Here we search for one setting. What biaxial strain in the (001) plane brings the density of Ge2SnPb (Pmn2_1) to 6.61 g/cm³? We accept any result within 0.01 g/cm³. The runs use VASP with r2SCAN. Our choice is limited to -3, -2, -1 and 0 %. Any other setting is outside what we can compute.

We begin with a run at 0 %. It returns 6.46 g/cm³.

So far the value is too low. Since stretching a crystal usually lowers its density, the search moves to -2 %. That run gives 6.61 g/cm³. This is close enough to the target of 6.61 g/cm³. We stop here.